**Looking among crystals of four elements for one with a given effective electron mass**

The aim is to find, among 14 crystals of four elements, a crystal whose effective electron mass is 1.0 mₑ to within 0.1 mₑ. Each candidate is calculated in turn with PBE using VASP 6.6.1. The table below lists the band gap for each candidate, taken from earlier calculations.

```
candidate,structure,band gap (eV)
Al12SbAsP10,Amm2,0.91
Cs2LiYCl6,Fm-3m,4.95
LiSn2BiO6,P4/mmm,1.56
Zn7HgSeS7,Pm,1.23
KSn2BiO6,Amm2,0.95
Sc2P3H3O9,P6_3/m,4.63
GaInBi2O6,P-6m2,1.37
Al2In3AsP4,Cm,1.07
Al3GaIn2As6,Cm,0.50
Cs3BiSbCl9,P3m1,2.84
Zn4CdTe4S,Imm2,0.88
Sr2CaTi2O7,I4mm,1.84
LiInNi2F8,I422,0.78
LaTaPb2O6,Amm2,2.64
```

For crystals of four elements, earlier results show that the effective electron mass is mostly larger where the band gap is larger, so the search follows that trend.

The search begins with LiSn2BiO6, for which the effective electron mass is 0.4 mₑ. As the result lies below the target, the search continues with LaTaPb2O6, where the band gap is larger at 2.64 eV, and obtains 0.6 mₑ. Drawing a straight line through the two most recent results suggests a band gap near 4.80 eV, so the next candidate is Cs2LiYCl6, with 4.95 eV, which yields 1.6 mₑ. Being too high, this calls for a candidate with a band gap that is smaller. Sc2P3H3O9, at 4.63 eV, gives 2.0 mₑ. For Sc2P3H3O9 the value went the wrong way despite the rule of thumb, which shows that the band gap alone does not decide the outcome. Even so, the search goes on. Being too high, this calls for a candidate with a band gap that is smaller. Cs3BiSbCl9, at 2.84 eV, gives 1.1 mₑ. This is the one we were after, which ends the search after five runs.